The task is to find, among 11 crystals that contain silicon, a crystal whose Debye temperature is 455.9 K to within 20.0 K. Candidates are computed one by one with PBE in the unnamed plane-wave code.

The candidates and their known mean atomic masses are as follows.

| candidate | structure | mean atomic mass (u) |
|---|---|---|
| SiGe3Sn2N8 | R-3m | 43 |
| Si2B13 | R-3m | 13 |
| Si2Ge3Sn | Cmc2_1 | 65 |
| Pt4SiGe | Cmmm | 147 |
| SiGeSn2O8 | Immm | 39 |
| BaCa4Si3 | P4/mmm | 48 |
| SiGeN2O | P2_1 | 29 |
| WSiGe | Pmmn | 95 |
| SiGe | NiAs type | 50 |
| SnSiO4 | P-3m1 | 35 |
| Si5GeC4 | I-4 | 26 |

The choice is guided by what earlier results show for crystals that contain silicon, namely that a higher mean atomic mass mostly comes with a lower Debye temperature. The first candidate is Si5GeC4, with a Debye temperature of 891.8 K. To bring the value down, we pick WSiGe, whose mean atomic mass of 95 u is higher. This yields 511.6 K. The result lies above the target. We therefore move to Pt4SiGe, with a higher mean atomic mass of 147 u, and obtain 267.1 K. There is no match, then. According to both the search rule and the results in hand, the crystal we want ought to have a mean atomic mass somewhere between 95 u and 147 u. None of the untried candidates lies between those values. Of everything computed, WSiGe came closest, at 511.6 K.